For Si2GeSn (P-4m2), we seek the biaxial strain in the (001) plane that yields a density of 4.19 g/cm³ to within 0.01 g/cm³, by means of PET-OMat-S calculations in UPET. Runs are available exclusively at -2.4, -1.2, 0, +1.2 and +2.4 %, and no intermediate settings were examined.

The search begins at 0 %, where the value is 4.13 g/cm³. The present value is too low. Because stretching a crystal usually lowers its density, the appropriate next setting is −2.4 %, and this yields 4.25 g/cm³. From a linear estimate through the last two points, the target should lie at roughly −1.2 %. At −1.2 %, the closest available setting, we obtain 4.19 g/cm³. The result agrees with 4.19 g/cm³ to within the tolerance, so the search ends here, after three runs in total.

All calculations are summarised in the following table, in chronological order.

<table>
<tr><th>strain (%)</th><th>density (g/cm³)</th></tr>
<tr><td>0</td><td>4.13</td></tr>
<tr><td>−2.4</td><td>4.25</td></tr>
<tr><td>−1.2</td><td>4.19</td></tr>
</table>